Which of 9 crystals that contain nickel has a longitudinal speed of sound of 5.0 km/s, within 0.1 km/s? We calculate the longitudinal speed of sound one candidate at a time with PET-OMat-S in UPET.

The following table gives the known mean atomic mass of every candidate.

| candidate | mean atomic mass (u) |
|---|---|
| MnCoNi2B4 (Pm) | 34.31 |
| NbCoNiIr (Pmmm) | 100.69 |
| Ti2NiW (P4/mmm) | 84.57 |
| TaNi6Ir2Si3 (Pm) | 83.48 |
| NiSi2 (fluorite) | 38.29 |
| Al4Co3Ni (R3) | 42.93 |
| Al2NiCu (P-6m2) | 44.05 |
| ZrNbNi2Si4 (Pmmm) | 51.73 |
| Co2Ni3 (Immm) | 58.79 |

Earlier results for crystals that contain nickel show that a higher mean atomic mass mostly goes with a lower longitudinal speed of sound, which guides the choice of candidates.

For Al4Co3Ni, the first candidate, the longitudinal speed of sound comes out as 6.5 km/s. Too high: the next candidate needs a higher mean atomic mass. Ti2NiW, at 84.57 u, yields 5.0 km/s. After two runs, this crystal is identified as the one sought.